Using UPET with PET-MAD-S 1.6+D3(BJ), we search for the pressure that gives ZrCl4 (P2/c) a density of 3.27 g/cm³, accepting any result within 0.04 g/cm³ of this value. Runs are available at 0, 2, 4 and 8 GPa and at no other setting.

The search opens with a run at 4 GPa, which gives 3.34 g/cm³.

As the current result is too high and pressure raises the density, the search continues on the side this indicates, with 2 GPa. That run gives 3.15 g/cm³. No setting reaches the target of 3.27 g/cm³ within the tolerance. The results for the neighbouring settings 2 GPa and 4 GPa lie on either side of it, and 4 GPa, with 3.34 g/cm³, is the closer one. A straight line through both results crosses the target at approximately 3.3 GPa.